The question was which of 11 crystals with the rock-salt structure had an electronic permittivity of 2.929, within 0.100. The electronic permittivity was calculated for one candidate at a time with PBE+D3 in Quantum ESPRESSO 7.5.

The minimum direct gap of each candidate, known from earlier calculations, was as follows.

| candidate | minimum direct gap (eV) |
|---|---|
| KH | 3.4 |
| LiI | 4.4 |
| SrTe | 2.4 |
| LiCl | 6.5 |
| NaH | 4.7 |
| LiF | 9.3 |
| MgS | 3.8 |
| CaTe | 2.5 |
| SrSe | 2.8 |
| CaSe | 3.0 |
| CaS | 3.1 |

Earlier results for crystals with the rock-salt structure showed that those with a larger minimum direct gap mostly had a lower electronic permittivity, and this guided the choice of candidates.

For the first candidate, SrTe, the result was 6.058. The value lay above the target, so LiCl, with a larger minimum direct gap (6.5 eV), followed. It gave 2.999. This was the crystal sought, and the search ended after two runs.